The question is which of 9 crystals of space group Pn-3m has a band gap of 4.0 eV. A tolerance of 0.1 eV is allowed. Each candidate is calculated one at a time with WC in SIESTA 5.4.2. Each candidate's mean nearest-neighbour distance was calculated before. The values are listed here.

```
candidate  mean nearest-neighbour distance (Å)
Cu2O                                     1.835
Zn3Sb2                                   2.717
Na2O                                     2.164
SiC2N4                                   1.294
KNa3O2                                   2.520
Li2O                                     1.805
Cu2S                                     2.121
In2O                                     2.205
Cu2Se                                    2.254
```

Earlier results for crystals of space group Pn-3m show a pattern. Those with a larger mean nearest-neighbour distance mostly have a smaller band gap. This guides the choice.

The first candidate is KNa3O2. Its band gap comes out as 1.5 eV.

This is too low. So a crystal with a smaller mean nearest-neighbour distance comes next. That is Li2O, with a mean nearest-neighbour distance of 1.805 Å. It gives 2.6 eV.

The result lies below the target. So we move to a smaller mean nearest-neighbour distance. SiC2N4, with 1.294 Å, gives 4.0 eV.

This crystal is the one we were looking for. The search ends.